Our question: at what biaxial strain in the (001) plane does the minimum direct gap of LaHO2 (P2_1/m) reach 4.32 eV, within 0.01 eV? We answer it with PBE+D3 calculations in CP2K. Before these calculations, each structure was relaxed with r2SCAN. The answer must come from the settings we can actually run. Those are -4.5, -3, -1.5 and 0 %, and only those.

We begin with a run at 0 %. It returns 4.27 eV. The first run sat at the edge of the available settings. Its result was too low, so every remaining candidate lies on one side. We try -3 % and get 4.36 eV.

From a straight line through the last two results, we expect the target near -1.7 %. The nearest setting on offer is -1.5 %. There we get 4.32 eV. That meets the tolerance. No further runs are needed.

All runs are collected in the following table. They appear in the order in which they were done.

| strain (%) | minimum direct gap (eV) |
|---|---|
| 0 | 4.27 |
| -3 | 4.36 |
| -1.5 | 4.32 |